The aim was to find the biaxial strain in its plane for which the maximum atomic spin moment of TiVTe2Se2 (single layer) equals 0.797 μB within 0.020 μB. All runs used LDA in GPAW. Prior to these calculations, the geometries were relaxed with PBEsol. Calculations are available only at the following settings: -2, -1, 0, +1 and +2 %.

At -1 %, the calculation gives 0.665 μB. The result is too low. Because one run does not reveal the trend, a further calculation at 0 % was carried out, giving 0.800 μB.

The result is within the tolerance, so no further runs were required. Interpolation between the calculated points places the exact value of 0.797 μB near -0.02 %.